The goal is a longitudinal speed of sound of 4.531 km/s, within 0.070 km/s. We test 13 crystals of space group P3m1 that contain silver one by one, using PET-OMat-S in UPET.

Known values of mean nearest-neighbour distance from earlier calculations:

```
candidate,mean nearest-neighbour distance (Å)
CoNi3Cu8Ag4,2.5536
Co10NiAg,2.4573
In3NiAg,2.7360
Co5NiAg6,2.6131
InNi3AgBi,2.6452
InAg2Au,2.8971
CuAgPt,2.6668
Co3NiCu8Ag4,2.5587
CdAg2Au,2.9267
TiCuAg,2.6992
AlCoAg,2.5398
Co2CuAg,2.5018
CuAg2Sn,2.7731
```

This trend holds for crystals of space group P3m1 that contain silver in earlier results: a larger mean nearest-neighbour distance mostly means a lower longitudinal speed of sound. It guides the next choice.

The search begins with CuAgPt, which gives 4.061 km/s.

Since this is too low, a crystal with a smaller mean nearest-neighbour distance is taken next: Co3NiCu8Ag4, with a mean nearest-neighbour distance of 2.5587 Å, which gives 4.577 km/s.

The tolerance is met. The search is complete after two runs.